## Selecting from films with (10-10) faces by surface energy

Which of the 14 films with (10-10) faces reaches a surface energy of 2.02 J/m², within 0.10 J/m², follows from calculations with PET-MAD-S 1.6 in UPET, run for one candidate at a time. Earlier calculations provide the mean nearest-neighbour distance of every candidate. The table shows these values.

\begin{tabular}{lrrr}
\hline
candidate & crystal structure & film & mean nearest-neighbour distance (Å) \\
\hline
Co2NiSi6(10-10) & P-3m1 & 6.5 Å & 2.27 \\
ScAl2GaO6(10-10) & P-3m1 & 10.9 Å & 1.87 \\
Pt(10-10) & hcp & 7.2 Å & 2.74 \\
Zr3CN2(10-10) & P-3m1 & 11.3 Å & 2.19 \\
ZrHf5N6(10-10) & P-62m & 4.7 Å & 2.11 \\
ZrHf(10-10) & R-3m & 3.7 Å & 2.97 \\
CsCdBr3(10-10) & P6\_3/mmc & 13.2 Å & 2.97 \\
InBi(10-10) & NiAs type & 3.6 Å & 3.05 \\
AlN(10-10) & wurtzite & 10.8 Å & 1.83 \\
In6SbAs2P3(10-10) & P31m & 6.5 Å & 2.57 \\
ZrTi2N3(10-10) & P-3m1 & 5.3 Å & 1.96 \\
RhPb(10-10) & P6/mmm & 16.4 Å & 2.76 \\
ScAlN2(10-10) & R-3m & 4.4 Å & 1.93 \\
Ga2InN3(10-10) & P-3m1 & 10.7 Å & 1.94 \\
\hline
\end{tabular}

Earlier results for films with (10-10) faces show that those with a larger mean nearest-neighbour distance mostly have a lower surface energy. This guides the choice of candidates.

1. A calculation for ScAlN2(10-10), the first candidate, gives a surface energy of 2.99 J/m².
2. Since the value lies above the target, the search picks Co2NiSi6(10-10), whose mean nearest-neighbour distance of 2.27 Å is larger. It gives 2.00 J/m².

This crystal meets the target of 2.02 J/m², so no further candidate follows.